# Progress on matching a set mean nearest-neighbour distance among crystals of three elements

We set out to find which of 9 crystals of three elements has a mean nearest-neighbour distance of 2.93 Å, within 0.03 Å, calculating the mean nearest-neighbour distance with r2SCAN in VASP for one candidate at a time.

The mean atomic mass of every candidate is already known and is listed in the table below.

```
candidate	structure	mean atomic mass (u)
TlAgO2	R-3m	86
MgBeSe2	P-4m2	48
TaNbAs2	Pc	106
Al2SbAs	P4/mmm	63
Cr3AlB4	Pmmm	28
BaZrAl8	C2/m	44
Rb3Ag3As2	R-3m	91
Sr2SnS4	Ama2	60
TiVC2	P4/mmm	31
```

Among crystals of three elements, a higher mean atomic mass has generally gone together with a larger mean nearest-neighbour distance in earlier results, so the search was steered accordingly. We began with MgBeSe2 and obtained a mean nearest-neighbour distance of 2.35 Å. Since the value lay below the target, the next candidate was Rb3Ag3As2, which has a higher mean atomic mass of 91 u, and its calculation returned 2.95 Å. This is the crystal that was sought, so the search ended here after two runs.